# Finding the share of Cd replaced by Hg that gives LaCd (CsCl type) its wanted lattice parameter c

Calculations with PBEsol in VASP tell us at which share of Cd replaced by Hg the lattice parameter c of LaCd (CsCl type) equals 6.663 Å within 0.002 Å. Only the settings 0, 33.3, 66.7 and 100 % are available for a run, and the search stays within them.

At 66.7 %, the first calculation yields 6.652 Å. Too low, and with only one run we cannot yet choose a direction. At 33.3 %, the second run yields 6.664 Å. The result falls within the tolerance, which completes the search. An interpolation between the runs places exactly 6.663 Å at about 36.1 %.